An elastic constant C11 of 166.4 GPa, within 4.0 GPa, is sought among 10 crystals that contain antimony. Candidates are calculated one after another with r2SCAN in the unnamed plane-wave code.

Earlier calculations give the formation energy of each candidate. The table below lists them.

```
candidate    structure  formation energy (eV/atom)
LiScRhSb         F-43m                      −0.948
GaIn6Sb7            R3                      −0.239
Ga2In5Sb7          R3m                      −0.217
LiYRhSb          F-43m                      −0.930
CdSbO3              R3                      −1.344
Cd2BiSbO6           R3                      −1.393
AlInSbAs          P3m1                      −0.347
PtSb         NiAs type                      −0.427
InSb       zinc blende                      −0.246
LiLuRhSb         F-43m                      −0.906
```

In crystals that contain antimony, the formation energy and the elastic constant C11 mostly move in opposite directions, as earlier results show. Those with a higher formation energy thus tend to have a lower elastic constant C11. This guided the search.

The search starts with AlInSbAs. The result is 100.0 GPa. The value is too low. The search moves to a lower formation energy. LiLuRhSb, with −0.906 eV/atom, gives 160.7 GPa. A straight line through the two latest results points to a formation energy near −0.958 eV/atom. LiScRhSb has a formation energy of −0.948 eV/atom, the closest among those left. The result is 166.5 GPa. The crystal meets the condition. The search took three runs.